Worked exercise: using PBE in VASP, determine the biaxial strain in the (001) plane for which the volume per atom of Co2B (I4/mcm) equals 8.905 Å³ to within 0.020 Å³. The settings at which a run can be made are -1.5, 0, +1.5 and +3 %, and none besides.

At +1.5 % the calculation gives 8.798 Å³.

Our value is too low at this stage. Since stretching a crystal usually gives it more volume, the next setting to try is +3 %, and it gives 8.897 Å³.

We are within the tolerance, so the search is complete.